## The longitudinal speed of sound of crystals that contain magnesium and the search for a target value

We search 14 crystals that contain magnesium for a longitudinal speed of sound of 4.462 km/s, within 0.100 km/s, and calculate the longitudinal speed of sound for one candidate at a time with PET-OMat-S in UPET 0.3.1.

From earlier calculations, I already know the volume per atom of every candidate:

```
candidate	volume per atom (Å³)
MgZrTlAg (F-43m)	21.18
Mg6SiGe2 (Immm)	21.77
MgSiAs2 (P3m1)	24.70
Mg2TiO4 (spinel)	10.85
Mg2HgSe2S (I-4m2)	26.79
Mg5TeSe4 (I-4m2)	28.37
MgZnCd2Te4 (Aem2)	34.08
Cs2MgTiBr6 (P-3m1)	34.90
Y2MgS4 (P-6m2)	28.32
MgCd2Se2S (Cmc2_1)	27.50
Mg4TeSe2S (Pm)	27.58
Mg3AlSi8 (R-3m)	19.13
SrMg2AsP (P3m1)	24.48
Mg2GeSnO6 (R3)	10.72
```

To choose the next candidate, I rely on earlier results for crystals that contain magnesium: those with a larger volume per atom mostly have a lower longitudinal speed of sound.

1. We begin the search with MgCd2Se2S. Its longitudinal speed of sound comes out as 3.938 km/s.
2. With the result below the target, we turn to a smaller volume per atom. The candidate MgSiAs2 has a volume per atom of 24.70 Å³ and gives 4.554 km/s.

This matches 4.462 km/s within the tolerance, so the search ends here after two runs.